## Which biaxial strain in the (001) plane gives Ba2HfTiO6 (P4/mmm) the wanted strain normal to the plane

This entry looks for the biaxial strain in the (001) plane at which Ba2HfTiO6 (P4/mmm) has a strain normal to the plane of 0.867 %, within 0.080 %. The runs use PBEsol in the unnamed code. No setting other than -1.5, -0.75, +0.75 and +1.5 % is open for a run.

The first run, at +1.5 %, gives −0.802 %. The last result was too low. The choice of the next setting follows from the fact that a crystal that is stretched in a plane usually gets thinner across it. That setting is +0.75 %. It yields −0.411 %.

The next setting comes from a straight line through the last two runs, which gives about −1.70 %. The nearest available choice is −1.5 %. The run there gives 0.883 %. That is within the allowed distance from 0.867 %. The search is complete.

All runs described above are listed below in the order they were made.

\begin{tabular}{lr}
\hline
strain (\%) & normal strain (\%) \\
\hline
1.5 & -0.802 \\
0.75 & -0.411 \\
-1.5 & 0.883 \\
\hline
\end{tabular}